We want to find the biaxial strain in the (110) plane at which the minimum direct gap of TlCl (rock salt) reaches 2.39 eV, within 0.01 eV. To answer this, we run AM05 calculations in ABINIT. We are restricted here to a fixed set of settings, namely -2, -1, 0, +1 and +2 %.

A first run at 0 % gives a value of 2.44 eV. That lies above the target. To see which direction helps, we add a run at +2 %, and obtain 2.48 eV. If we draw a straight line through the last two results, it meets the target near −2.5 %. We therefore run at −2 %, the closest available setting, and obtain 2.33 eV. Since the target falls between the values at −2 % and 0 %, the next run is at −1 %, between these two settings. We obtain 2.39 eV. That lies close enough to the target of 2.39 eV, and the search is complete after four runs.

The table below lists all the runs described above, in the order in which they were carried out.

```
strain (%)  minimum direct gap (eV)
0                              2.44
2                              2.48
−2                             2.33
−1                             2.39
```